## Searching films that contain tin for a target ionisation energy

This search goes through 10 films that contain tin to find one with an ionisation energy of 5.0 eV within 0.1 eV. Candidates are calculated one by one using PBE in VASP. Before running these calculations, we relaxed all structures with PBEsol. For each candidate, the band gap is known from previous calculations:

| candidate | crystal structure | film | band gap (eV) |
|---|---|---|---|
| GeSn4Te2S3(010) | R3m | 8.3 Å | 0.8 |
| Ge3Sn2Te3Se2(010) | Cm | 6.3 Å | 0.2 |
| Si3Ge2Sn(11-20) | P3m1 | 6.0 Å, H-capped | 1.5 |
| Si2Ge3Sn(11-20) | P3m1 | 4.1 Å, H-capped | 2.0 |
| Si2GeSn(11-20) | P3m1 | 4.0 Å, H-capped | 2.5 |
| Ge2SnTe3(010) | Cm | 4.2 Å | 0.5 |
| SiGe2Sn(11-20) | R3m | 4.1 Å, H-capped | 1.9 |
| SrMoSnO6(11-20) | P312 | 10.7 Å | 1.6 |
| GeSn2C(11-20) | R3m | 3.9 Å | 0.5 |
| Ge4SnTe5(010) | Cm | 4.2 Å | 0.4 |

Earlier results for films that contain tin show that those with a larger band gap mostly have a higher ionisation energy. We use this to guide the choice.

For Ge3Sn2Te3Se2(010), the first crystal we try, the result is 4.4 eV. Since the result is too low, the next candidate should have a larger band gap. We take GeSn4Te2S3(010) (0.8 eV) and get 4.6 eV. From a straight line through the last two results, the target should sit at a band gap of about 2.0 eV. Si2Ge3Sn(11-20), with 2.0 eV, is the nearest remaining candidate and gives 5.0 eV. That matches the target within the tolerance, and the search ends with this crystal.